Which of 9 crystals of space group P4/mmm that contain germanium has a maximum atomic spin moment of 1.393 μB, within 0.060 μB? I calculate the maximum atomic spin moment one candidate at a time with r2SCAN in the unnamed plane-wave code.

Earlier calculations supply the following densities of states near the Fermi level for the candidates.

```
candidate	DOS within 0.2 eV of the Fermi level (states/eV per atom)
VAl2Ge	0.51
TaRu2Ge	0.56
FeNi2Ge	0.60
ZrVGe2	0.43
VZn2Ge	0.45
CoNiGe2	0.38
HfVGe2	0.45
VCd2Ge	0.56
Co5Si3Ge2	0.29
```

I rely on a trend from earlier results for crystals of space group P4/mmm that contain germanium: those whose density of states near the Fermi level is higher mostly have a maximum atomic spin moment that is larger.

1. Starting with VAl2Ge, I obtain 1.493 μB.
2. The result is above the target. Next is VZn2Ge, whose density of states near the Fermi level is lower at 0.45 states/eV per atom. It gives 1.629 μB.
3. For VZn2Ge, the value went the wrong way, which shows that the density of states near the Fermi level is only part of the picture. Since the value was too high, ZrVGe2 was calculated next, its density of states near the Fermi level of 0.43 states/eV per atom being lower. The result was 1.404 μB.

The result is close enough to 1.393 μB. I take this crystal as the answer.